Among 12 point defects in crystals that contain aluminium, the target is a change in volume per atom of 1.07 % to within 0.10 %. Calculations use HSE12s in the unnamed plane-wave code and treat one candidate at a time.

For each candidate, the distance to the site's neighbours is known from earlier calculations:

| candidate | crystal structure | defect | mean distance to neighbours (Å) |
|---|---|---|---|
| AlCuPt2 | P4/mmm | Au-doped, cell of 32 atoms | 2.76 |
| Al3InBAs5 | R3m | Ga-doped, cell of 40 atoms | 2.42 |
| Sr3NbAl2O9 | P-3m1 | 11.1% La | 2.68 |
| NbAlRu2 | Heusler | Ge-doped, cell of 32 atoms | 2.64 |
| AlN | wurtzite | Mn-doped, cell of 72 atoms | 1.96 |
| Nb2AlC | P6_3/mmc | 12.5% Cd | 3.01 |
| AlRu | CsCl type | 12.5% Sb | 2.60 |
| TaAlCo2 | Heusler | Ni-doped, cell of 32 atoms | 2.61 |
| Ti4AlRu5 | P4/mmm | 25% Hf | 2.89 |
| AlPd | CsCl type | Pt-doped, cell of 32 atoms | 2.64 |
| Al2Pt | antifluorite | Ir-doped, cell of 24 atoms | 2.52 |
| TiAlCu2 | Heusler | Nb-doped, cell of 32 atoms | 2.65 |

The search draws on a trend seen earlier for point defects in crystals that contain aluminium: a larger distance to the site's neighbours mostly comes with a larger change in volume per atom.

First, Ga-doped Al3InBAs5 is calculated. Its change in volume per atom is −1.16 %. The result falls short of the target. Moving to a larger distance to the site's neighbours, we take Au-doped AlCuPt2 (2.76 Å), which gives 1.47 %. Linear estimate from the last two results: a distance to the site's neighbours of about 2.71 Å. Nearest remaining candidate: Sr3NbAl2O9 with 11.1% La (2.68 Å). Result: −0.03 %. After three runs, the search ends without a match. The results and the guiding rule place the required distance to the site's neighbours between 2.68 Å and 2.76 Å, but no untried candidate falls in that interval. The nearest value came from Au-doped AlCuPt2, with 1.47 %.